Selecting from crystals that contain hafnium by band gap

This brief records a search among 10 crystals that contain hafnium for a band gap of 3.4 eV (tolerance 0.1 eV). Each candidate is calculated in turn with GPAW at the PBE level. Prior to these calculations, all structures were relaxed using r2SCAN.

Known values of mean atomic mass for the candidates are listed in the following table.

| candidate | mean atomic mass (u) |
|---|---|
| Zr3HfSi4Se4 (I4mm) | 73.4 |
| Ba2ZrHfO6 (P4/mmm) | 64.0 |
| ZrHfSiSnO8 (I-4m2) | 45.4 |
| Sr3HfSn2O9 (P4/mmm) | 54.9 |
| Zr2Hf3Ti2Si5 (C2) | 79.5 |
| Hf3TiAl2C2 (P3m1) | 82.7 |
| Hf2SiSnO8 (I-4m2) | 52.6 |
| MgHf2ZnO6 (R3) | 54.3 |
| ZrHf2Al (Pmm2) | 118.8 |
| ZrHfTiO6 (P3m1) | 46.0 |

Among crystals that contain hafnium, a higher mean atomic mass has in earlier results mostly gone together with a smaller band gap. The search makes use of this tendency.

The first candidate is MgHf2ZnO6, with a band gap of 4.3 eV.

The last value being too high, Ba2ZrHfO6 follows, with a higher mean atomic mass of 64.0 u. It returns 3.4 eV.

This crystal therefore meets the requirement, and the search concludes after two runs.